Suppose we want the lattice parameter a of NiCu (WC type) to be 2.4734 Å, give or take 0.0020 Å. What pressure is needed? Calculations with EAM, using LAMMPS, will tell us. You cannot pick any setting you like, though. A run can be carried out at 0, 2.5, 5 and 7.5 GPa only.

Starting at 0 GPa, we obtain 2.5111 Å. At the moment the value is too high. It helps to recall that pressure usually shortens the lattice parameters. Following this, we choose 2.5 GPa, and the result is 2.4964 Å.

Fitting a straight line to the last two runs puts the target at about 6.4 GPa. Running at the nearest available setting, 7.5 GPa, we obtain 2.4742 Å. That falls within the tolerance, and the search is complete.